The task is to pick out, from 12 crystals that contain germanium, one that has a band gap of 1.254 eV within 0.060 eV. We calculate the band gap for a single candidate at a time with HSE06, run in the unnamed plane-wave code. Before these calculations, the crystal structures had already been relaxed with a different method, rVV10. The table below gives the mean atomic mass of each candidate, a value we already know before the search begins.

```
candidate,structure,mean atomic mass (u)
GeSnTe,P2_1/m,106
ScGe2SbS5,P3m1,52
GaGeSnSbTe5,P3m1,113
GeSnO2,P4mm,56
Sc2GeTe4,R-3m,96
GeSe,wurtzite,76
GeBi2Te4,R-3m,143
Ga3GeBiTe7,P3m1,115
Ge4TeSe3,R-3m,82
GePbSe2,R3m,109
Ge3Sn2Pb3Te2Se6,Cm,113
MgGeO2,P4/nmm,32
```

Earlier work on crystals that contain germanium shows a trend that helps here, since a higher mean atomic mass tends to come with a smaller band gap. Following this trend, we can pick the next candidate more sensibly.

For GeSe, the first candidate, the result is 1.386 eV. To bring the value down toward the target, we pick a crystal with a higher mean atomic mass, namely Sc2GeTe4 with 96 u. It yields 1.274 eV. That is close enough to 1.254 eV, which makes this crystal the one we wanted. We needed two runs to find it.